The aim is to find the biaxial strain in the (001) plane at which Rh (fcc) has a c-axis Drude plasma energy of 9.77 eV (within 0.02 eV), using PBE calculations carried out with VASP. Only the settings -1.5, -0.75, +0.75 and +1.5 % were accessible in the calculations.

At -1.5 %, the initial value is 10.09 eV.

At the outermost setting the value already exceeded the target, which leaves settings on one side only. Of these, -0.75 % is run next, with a result of 10.02 eV.

Next, +1.5 % is chosen as the available setting nearest to +1.93 %, where a straight line through the last two results meets the target. It gives 9.78 eV.

With this value inside the tolerance, the search is complete.

The table below collects every run from the preceding text, in the order of execution.

| strain (%) | c-axis Drude plasma energy (eV) |
|---|---|
| -1.5 | 10.09 |
| -0.75 | 10.02 |
| 1.5 | 9.78 |